At which biaxial strain in the (001) plane does BaSrF4 (P4/nmm) attain a minimum direct gap of 6.817 eV (tolerance 0.004 eV)? This is addressed with PBEsol calculations performed in VASP. Calculations are available only at the following settings: -0.5, 0, +0.5 and +1 %.

At 0 %, the initial calculation yields 6.805 eV. This is below the target. A second run at +1 % establishes the direction and gives 6.730 eV. The step went the wrong way. A run on the opposite side, at -0.5 %, gives 6.819 eV. This agrees with the target within the tolerance. The search ends after three runs.